Calculations with r2SCAN, run in VASP 6.6.1, can tell us at which biaxial strain in the (001) plane the density of V2Cd2O7 (C2/m) comes to 4.74 g/cm³, within a tolerance of 0.01 g/cm³. It helps to keep in mind that the calculations cover just -3.6, -2.4, -1.2 and 0 %, and nothing beyond these settings.

The first run, at 0 %, gives 4.67 g/cm³.

The value so far is too low. Since stretching a crystal usually lowers its density, the next setting to try is −1.2 %, on the side this points to. It gives 4.71 g/cm³.

A straight line through the last two runs reaches the target at about −2.1 %. The nearest available setting is −2.4 %, which gives 4.76 g/cm³.

No available setting hits the target. The neighbouring settings −2.4 % and −1.2 % bracket 4.74 g/cm³, yet both results miss it by more than the tolerance allows. The nearest is −2.4 %, which gives 4.76 g/cm³, and a linear estimate between them places the target at roughly −1.9 %.